Calculations with MS2 in GPAW are used to find, among 14 crystals that contain lithium, one with a band gap of 6.9 eV within 0.2 eV. Each calculation treats a single candidate.

Values of the formation energy are available for every candidate from prior calculations. They are given in the table.

\begin{tabular}{lrr}
\hline
candidate & structure & formation energy (eV/atom) \\
\hline
LiAgS & half-Heusler & -0.65 \\
LiBC & P6\_3/mmc & -0.43 \\
LiO & rock salt & -0.83 \\
NaLi3H4 & Pm-3m & -0.40 \\
Li3BrCl2 & P-6m2 & -1.80 \\
Na3LiI4 & P-43m & -1.39 \\
LiAlGe & half-Heusler & -0.32 \\
Na2LiInP2 & P-4m2 & -0.54 \\
LiBiO2 & I4\_1/amd & -1.35 \\
LiCu2Ge & Heusler & -0.19 \\
Li3Cl2F & I4/mmm & -2.17 \\
LiAlSn & half-Heusler & -0.22 \\
Na3LiCl4 & P-43m & -1.88 \\
LiGa2 & P6/mmm & -0.23 \\
\hline
\end{tabular}

In earlier results for crystals that contain lithium, the formation energy and the band gap mostly move in opposite directions, a higher formation energy corresponding to a smaller band gap. This trend directs the search.

The search begins with Li3BrCl2. Its band gap is 5.5 eV. The value lies below the target. Choosing a lower formation energy, the next candidate is Li3Cl2F at -2.17 eV/atom, giving 6.8 eV. With this result the search among the crystals is complete, after two runs.